The task: find the strain along [0001] under uniaxial stress that gives GeSn (wurtzite) a uniaxial stress of -1.558 GPa, within 0.300 GPa. We calculate with LDA in CP2K 2026.2. We restrict the search to the settings we can compute, which are -2.4, -1.2, +1.2 and +2.4 %.

At +2.4 % the calculation gives 2.682 GPa.

Our current result is too high. Because more stretching needs more tensile stress, we choose -1.2 % next. That run gives -1.481 GPa.

We are within the tolerance now, and the search stops after two runs.